Target: a mean nearest-neighbour distance of 2.227 Å (within 0.002 Å) for Ba2NbBiO6 (P4/mmm). The pressure is varied and each setting is calculated with r2SCAN in the unnamed code. The answer is limited to the computed settings, which are 0, 2.5, 5, 7.5 and 10 GPa.

A first calculation at 0 GPa yields 2.253 Å. The last result is too high. As pressure usually brings the atoms closer together, the next candidate is 2.5 GPa, whose run gives 2.242 Å. A straight line through the last two runs reaches the target at about 5.9 GPa. The nearest available setting, 5 GPa, gives 2.231 Å. Since the last step fell short in the right direction, the search moves on to 10 GPa. The result is 2.211 Å. With the target between the values at 5 GPa and 10 GPa, 7.5 GPa is tried next and gives 2.221 Å. Settings 5 GPa and 7.5 GPa are adjacent and their results enclose the target of 2.227 Å. Neither lies within the tolerance, so the search ends without a match. The nearest result is 2.231 Å, from 5 GPa. Interpolating linearly gives about 6.0 GPa.